Selecting from crystals of space group Pmm2 by transverse speed of sound

Among 12 crystals of space group Pmm2, we look for one whose transverse speed of sound is 2.96 km/s, allowing 0.08 km/s. Each candidate's transverse speed of sound is calculated in turn using PET-OMat-S in UPET.

We begin from the mean nearest-neighbour distances obtained in earlier calculations, shown for each candidate in the table that follows.

| candidate | mean nearest-neighbour distance (Å) |
|---|---|
| MnFe3 | 2.408 |
| CoMoSiGe | 2.525 |
| Ga6As4PN | 2.287 |
| MnCo2Ni4Pd | 2.507 |
| NaScBi2As2 | 2.897 |
| NiPd2Pt | 2.676 |
| TaNbMo2P4 | 2.495 |
| Ni3Cu3Si2 | 2.479 |
| AlGaInP3 | 2.424 |
| Ga5InP6 | 2.397 |
| FeCuAuPt | 2.669 |
| Hf3W5N8 | 2.179 |

Earlier results for crystals of space group Pmm2 show that those with a larger mean nearest-neighbour distance mostly have a lower transverse speed of sound, and we use this to guide the choice of the next candidate.

1. The search starts with NiPd2Pt, for which the result is 2.02 km/s.
2. The value is too low. A smaller mean nearest-neighbour distance should help, so we take AlGaInP3, whose mean nearest-neighbour distance is 2.424 Å, and obtain 3.31 km/s.
3. Drawing a straight line through the last two results, we expect the target near a mean nearest-neighbour distance of 2.492 Å. The closest remaining candidate is TaNbMo2P4 (2.495 Å), which yields 3.89 km/s.
4. The result for TaNbMo2P4 does not follow the expected trend and lies further from the target. So the mean nearest-neighbour distance is not all that counts, and the search goes on. Since the result is above the target, we turn to a crystal with a larger mean nearest-neighbour distance, namely FeCuAuPt (2.669 Å). It gives 1.93 km/s.
5. A straight line through the last two results puts the target at a mean nearest-neighbour distance of about 2.578 Å. Of the candidates left, CoMoSiGe comes nearest with 2.525 Å, and it gives 2.44 km/s.
6. That is too low, so the next candidate should have a smaller mean nearest-neighbour distance: MnCo2Ni4Pd, with 2.507 Å, which gives 2.95 km/s.

This is the crystal we were looking for, so the search ends here after six runs.